**Candidates among films that contain aluminium for a required ionisation energy**

To find which of 8 films that contain aluminium has an ionisation energy of 4.486 eV within 0.100 eV, calculations with PBE0 in the unnamed plane-wave code were carried out candidate by candidate. Prior to these calculations, the structures were relaxed with PBEsol. For each candidate, the band gap is known from previous calculations and is shown in the table below.

| candidate | crystal structure | film | band gap (eV) |
|---|---|---|---|
| AlGa4Sb5(11-20) | R3m | 8.7 Å | 1.75 |
| Sc2AlInN4(11-20) | R-3m | 4.7 Å | 1.91 |
| LaAlO3(11-20) | R-3c | 5.4 Å | 5.88 |
| Al2TeC(11-20) | R3m | 10.8 Å | 1.92 |
| AlBiO3(11-20) | R3c | 10.7 Å | 3.97 |
| AlIn4Sb2P3(11-20) | R3m | 8.6 Å | 2.27 |
| Al2Ga2SiO8(001) | C2/m | 7.5 Å | 3.99 |
| ScAlN2(110) | P4/mmm | 17.2 Å | 2.89 |

For films that contain aluminium, earlier results indicate that the ionisation energy is mostly higher where the band gap is larger. This was taken into account when the candidates were chosen. For LaAlO3(11-20), the first candidate, the calculation gave 7.185 eV. This result is too high, so a candidate with a smaller band gap was taken next: ScAlN2(110), with a band gap of 2.89 eV. It gave 4.503 eV. This crystal was therefore identified as the one sought, after two runs.